Protocol: the pressure needed for a target volume per atom of LaS (rock salt)

I want to find the pressure at which LaS (rock salt) has a volume per atom of 25.027 Å³, within 0.020 Å³. For this, I run rSCAN calculations in GPAW. The set of settings I can compute is fixed to 0, 0.5, 1 and 1.5 GPa, and no other setting can be checked.

My first calculation is at 0 GPa, with a result of 25.463 Å³. The result so far is too high. Since pressure lowers the volume per atom, I move to 0.5 GPa, which gives 25.315 Å³. The linear estimate from the last two runs is about 1.47 GPa. The closest setting is 1.5 GPa. It gives 25.032 Å³. The result lies within the tolerance. I end the search after three runs.